**Selecting among tellurium-doped crystals that contain selenium by gap between filled and empty levels**

Among 12 tellurium-doped crystals that contain selenium, the one with a gap between filled and empty levels of 1.9 eV, within 0.1 eV, was sought by calculating one candidate after another with PBEsol in the unnamed code. Known from earlier work, the distance to the site's neighbours of each candidate appears in the table below.

```
candidate      crystal structure                             defect  mean distance to neighbours (Å)
Ag2HgSnSe2S2                  C2         Te-doped, cell of 32 atoms                             2.76
Ga4SnSb2Se                 I-42m         Te-doped, cell of 32 atoms                             2.74
Mg2ZnSe2S                 Cmc2_1         Te-doped, cell of 48 atoms                             2.71
Bi2SeO2                   I4/mmm         Te-doped, cell of 25 atoms                             3.56
InCuSe2                    I-42d         Te-doped, cell of 32 atoms                             2.85
Ag2HgSiSe2S2                  C2         Te-doped, cell of 32 atoms                             2.52
AlGa2In3Se3S3                  –  Te-doped, sheet, cell of 36 atoms                             2.77
Cd4Se3S                       Cm         Te-doped, cell of 32 atoms                             2.76
Ga2Se2S                     Imm2         Te-doped, cell of 45 atoms                             2.61
MgCdSeS                     Pmm2         Te-doped, cell of 32 atoms                             2.74
K3NaSe2O8                  P-3m1         Te-doped, cell of 42 atoms                             1.82
MgPSe3                         –  Te-doped, sheet, cell of 40 atoms                             2.42
```

Earlier results for tellurium-doped crystals that contain selenium show that those with a larger distance to the site's neighbours mostly have a smaller gap between filled and empty levels, and this guided the choice of candidates.

Te-doped Bi2SeO2 is taken first, and its gap between filled and empty levels comes to 0.3 eV. The value is too low, which points to a crystal with a smaller distance to the site's neighbours, and Te-doped AlGa2In3Se3S3, whose distance to the site's neighbours is 2.77 Å, yields 1.1 eV. A linear estimate based on the last two results suggests a distance to the site's neighbours of about 1.98 Å. The nearest remaining candidate is Te-doped K3NaSe2O8, at 1.82 Å, with a result of 3.3 eV. A linear estimate from the two latest results places the target near a distance to the site's neighbours of 2.42 Å, so Te-doped MgPSe3, whose distance to the site's neighbours of 2.42 Å is the closest among those remaining, is next. It gives 1.9 eV. This is the crystal that was sought, and the search ends here.